For NiGe (Pnma), the mean nearest-neighbour distance is to be brought to 2.3095 Å, within 0.0010 Å, by choosing the biaxial strain in the (001) plane. Calculations with HSE06 in the unnamed plane-wave code at different settings settle the question. Here the available settings are -3, -2, -1 and 0 %, and results exist for no others.

At 0 %, the first run gives a value of 2.3230 Å.

We know that stretching a crystal usually moves its atoms apart. With the value so far too high, this tells us to continue with -2 %, and that run yields 2.3096 Å. That is close enough to the target, and the search is complete after two runs.